Which of 15 crystals that contain bromine has a refractive index of 1.713, to within 0.030? We calculate the refractive index for one candidate at a time, using PBE in VASP 6.6.1.

Here is the band gap of each candidate, as found in earlier calculations.

```
candidate,structure,band gap (eV)
CsKBr2,P4/mmm,3.82
Na6BrCl5,Cmmm,4.80
Pb2BrClF2,P4mm,3.02
BaBrCl,P4/nmm,4.41
CsBr,rock salt,4.26
RbBr,rock salt,4.18
CdHBrO,P6_3mc,1.60
CsRb3Br2F2,I4/mmm,4.14
CsCdBr3,P6_3/mmc,2.90
Na4BrCl3,I4/mmm,4.71
CsRb3I2Br2,I4/mmm,3.83
Na3LiBrCl3,R3m,4.53
Cs2Ca2Br5Cl,I4/mmm,4.42
Na4BrCl3,Pm-3m,4.73
KScPBr,R3m,2.12
```

Among crystals that contain bromine, a larger band gap has mostly gone with a lower refractive index in earlier results, and this helps us decide what to try next.

The search starts with RbBr, for which we obtain 1.568. Too low. Following the rule of thumb, we move to a smaller band gap and try CsRb3I2Br2 (3.83 eV), which gives 1.605. A linear estimate from the last two results suggests a band gap of about 2.81 eV. Among those left, CsCdBr3 is nearest at 2.90 eV. Its result is 1.806. If we draw a straight line through the last two results, the target falls at a band gap of roughly 3.33 eV. The closest remaining candidate is Pb2BrClF2 (3.02 eV), which gives 2.188. The result for Pb2BrClF2 has moved away from the target, against the rule of thumb, so band gap is not all that counts. We carry on with the search. Since the value is too high, we look for a larger band gap. CsKBr2 has 3.82 eV, and its result is 1.694. We have found it: CsKBr2 gives 1.694 after five runs.